**Density of HfS2 (CdI2 type) as a function of biaxial strain in the (0001) plane**

Target: a density of 6.488 g/cm³ (within 0.020 g/cm³) for HfS2 (CdI2 type). The biaxial strain in the (0001) plane is varied and each setting is calculated with PBE+D3(BJ) in GPAW 26.7.0. Calculations are available only at -3.6, -2.4, -1.2 and 0 %.

At 0 %, the starting point, the result is 6.229 g/cm³.

The current result is too low, and stretching a crystal usually lowers its density. The search therefore moves to -2.4 %. This gives 6.484 g/cm³. The result meets the target of 6.488 g/cm³ within the tolerance. The search is complete.